### Picking one of the crystals that contain hafnium by its maximum zone-centre phonon frequency without LO shift

The question here is which of 13 crystals that contain hafnium has a maximum zone-centre phonon frequency without LO shift of 387.0 cm⁻¹, within 20.0 cm⁻¹. The maximum zone-centre phonon frequency without LO shift is calculated with optB88-vdW in SIESTA, one candidate at a time.

The table below lists the volume per atom for each candidate, taken from earlier calculations.

```
candidate          volume per atom (Å³)
HfSe2 (P6_3/mmc)                  25.65
HfTiO4 (P-4m2)                    10.63
HfTiCN (P4/mmm)                   11.15
BaSrHf2O6 (Fm-3m)                 14.45
HfC (rock salt)                   12.56
HfSeS (P3m1)                      23.97
HfZn (CsCl type)                  17.59
HfSnO4 (P-4m2)                    11.74
HfPbO3 (P4mm)                     14.48
ZrHfN2 (P4/mmm)                   12.00
ZrHfO4 (P-4m2)                    11.39
HfIN (R-3m)                       21.15
Ba2HfO4 (I4/mmm)                  16.89
```

Among crystals that contain hafnium, a larger volume per atom has mostly gone with a lower maximum zone-centre phonon frequency without LO shift in earlier results. That helped decide which candidate to try.

I started with HfTiCN, which gave 634.4 cm⁻¹. The value is too high, so the next choice was HfZn, whose volume per atom is larger at 17.59 Å³. It came out at 173.3 cm⁻¹. The linear estimate from the last two results is a volume per atom of about 14.61 Å³. The remaining candidate nearest to that is HfPbO3, at 14.48 Å³, and it gave 559.3 cm⁻¹. A straight line through the last two results puts the target at a volume per atom of about 15.87 Å³. Of the candidates left, Ba2HfO4 comes nearest, at 16.89 Å³, and it gave 541.1 cm⁻¹. To answer your question: we did not find a match. The rule guiding the search, together with what we have computed, puts the volume per atom of the wanted crystal somewhere from 16.89 Å³ to 17.59 Å³. None of the candidates we have not yet tried lies in that window. The nearest result was that of Ba2HfO4, with 541.1 cm⁻¹.